Selecting a crystal by density among crystals with the half-Heusler structure

The aim is to find, among 10 crystals with the half-Heusler structure, one with a density of 8.176 g/cm³, within 0.200 g/cm³. Candidates are calculated one at a time with PBEsol in the unnamed plane-wave code.

Known values of mean atomic mass for all candidates are as follows.

| candidate | mean atomic mass (u) |
|---|---|
| YPdBi | 135 |
| VPtSi | 91 |
| ZnNiSb | 82 |
| ZnAlC | 35 |
| CeSeO | 78 |
| CeTeO | 95 |
| TiCoSb | 76 |
| CeSO | 63 |
| HfNiSi | 88 |
| MgBeC | 15 |

Among crystals with the half-Heusler structure, a higher mean atomic mass has mostly gone with a higher density in earlier results. The search uses this as a guide. ZnAlC is the first candidate. Its density is 4.814 g/cm³. Since the result is too low, ZnNiSb is chosen for its higher mean atomic mass (82 u). It gives 8.138 g/cm³. This is within the tolerance of the target, so this crystal is the one sought.